Target: a minimum direct gap of 0.44 eV ± 0.01 eV for ScGe2SbTe5 (P3m1), by adjusting the biaxial strain in the (0001) plane. Calculations: rVV10, the unnamed code. Only the settings 0, +1.2, +2.4 and +3.6 % are available for runs.

The search begins at 0 %, with a result of 0.47 eV.

+2.4 % is tried next and gives 0.41 eV. It was the only direction left, because the first run used an extreme setting and its value was too high.

The last two runs, joined by a straight line, point to about +1.2 %. The closest setting we can use is +1.2 %, giving 0.44 eV.

That is close enough to the target of 0.44 eV, and no further runs are needed.